# Search for a target effective electron mass among crystals that contain lithium

Which of 13 crystals that contain lithium has an effective electron mass of 0.26 mₑ, within 0.04 mₑ? The effective electron mass is calculated for one candidate at a time with WC in FLEUR. All structures are those obtained by prior relaxation with PBE.

The table lists the band gap of each candidate as obtained in earlier calculations.

| candidate | structure | band gap (eV) |
|---|---|---|
| Na3Li2Cl5 | C2/m | 5.148 |
| K2LiSb | Cmcm | 0.778 |
| NaLiIr2O4 | P2/m | 1.283 |
| Li2TaSbO6 | R-3 | 2.885 |
| Li4Zn4AsP3 | P-43m | 0.937 |
| Li4Zn4As3P | P-43m | 0.622 |
| LiInO2 | P-6m2 | 0.350 |
| Li4PbSe2I2 | P4/mmm | 0.794 |
| LiYF4 | R-3m | 6.756 |
| LiLaSn2O6 | Fm-3m | 1.299 |
| LiYTe2 | R3m | 1.498 |
| Li2TaNbO6 | R-3 | 2.776 |
| Li2HCl | P4/mbm | 2.634 |

Among crystals that contain lithium, a larger band gap has mostly gone with a larger effective electron mass in earlier results. The choice of candidates follows this rule.

1. Li2TaNbO6 is taken first and gives 0.62 mₑ.
2. Too high, so the search turns to a smaller band gap, choosing LiYTe2 (1.498 eV), which gives 2.44 mₑ.
3. The result for LiYTe2 moved away from the target, against the rule of thumb, so band gap is not the only factor. To lower the result, Li4Zn4As3P, with a smaller band gap of 0.622 eV, is calculated next: 0.05 mₑ.
4. From the last two results, a linear estimate gives a band gap of about 0.699 eV. The closest candidate left is K2LiSb (0.778 eV), which gives 0.15 mₑ.
5. To raise the result, Li4Zn4AsP3, with a larger band gap of 0.937 eV, is calculated next: 0.24 mₑ.

This crystal meets the criterion, and the search concludes after five runs.